### Screening crystals that contain zirconium for a prescribed shear modulus

Among 12 crystals that contain zirconium, we look for one with a shear modulus of 77 GPa within 4 GPa. The shear modulus is calculated for one candidate at a time with PET-OMAD-S in UPET. The table below gives the formation energy of each candidate. All values come from earlier calculations.

```
candidate	structure	formation energy (eV/atom)
ZrTiSi2	Pmmm	-0.600
Zr2Ti2SiGe	C2/m	-0.739
ZrHfV2W2	Pmma	-0.089
Zr2WMoSi4Ge4	Pmm2	-0.345
ZrHfTi2N4	R3m	-1.930
Zr3AlN	Cmcm	-1.085
Zr2HfNbN4	P-6m2	-1.782
ZrHf3P3C	Amm2	-1.223
Zr8C7N	Fm-3m	-1.097
ZrTiSn2S8	C2/m	-0.891
ScZr3Ru4	Im-3m	-0.660
ZrTa3C4	C2/m	-0.795
```

Earlier results for crystals that contain zirconium show that those with a higher formation energy mostly have a lower shear modulus. This guides the choice among the candidates.

1. Candidate 1 is ZrHfTi2N4. Its shear modulus is 148 GPa.
2. The result is above the target. A higher formation energy is chosen next: Zr3AlN, with −1.085 eV/atom, which gives 76 GPa.

This value is within the tolerance. The search ends with this crystal, after two runs.